Finding the strain along [0001] under uniaxial stress that gives LiCoO2 (R-3m) the wanted mean nearest-neighbour distance

At which strain along [0001] under uniaxial stress does the mean nearest-neighbour distance of LiCoO2 (R-3m) reach 1.9394 Å, within 0.0009 Å? To answer this, we ran LDA calculations in SIESTA. Keep in mind that results exist only at 0, +1.5, +3 and +4.5 %.

The first run, at 0 %, gives 1.9294 Å. The value so far is too low. Since stretching a crystal usually moves its atoms apart, the next setting to try is +1.5 %, which gives 1.9333 Å. From the last two runs, a linear estimate gives roughly +3.8 %. The next run is at +4.5 %, the nearest available, and gives 1.9420 Å. The last two points, joined by a straight line, hit the target at about +3.6 %. At +3 %, the nearest setting on offer, the result is 1.9375 Å. No setting hits the target of 1.9394 Å. The results for +3 % and +4.5 %, which are neighbours, lie on either side of it, but neither is within the tolerance. The closer of the two is +3 %, with 1.9375 Å. A straight line between the two results reaches the target at about +3.6 %.